# GaBAsN (P-6m2): finding the share of Ga replaced by Al for a given lattice parameter c

The lattice parameter c of GaBAsN (P-6m2) is to be brought to 6.6099 Å, within 0.0080 Å, by choosing the share of Ga replaced by Al. Each run is a PBE+D3(BJ) calculation in VASP. Only 0, 33.3, 66.7 and 100 % may be used as settings for the runs.

We start at 66.7 % and obtain 6.6597 Å. This is too high, and one run does not show which way to go, so a second run is made at 33.3 %. It gives 6.7118 Å.

A straight line through the two latest results meets the target near 99 %, so the next run is at 100 %: 6.6105 Å. The result agrees with the target of 6.6099 Å within the tolerance, so no further runs are needed.

All the runs mentioned so far are given in the table below, in the order of calculation.

```
share replaced (%),c (Å)
66.7,6.6597
33.3,6.7118
100,6.6105
```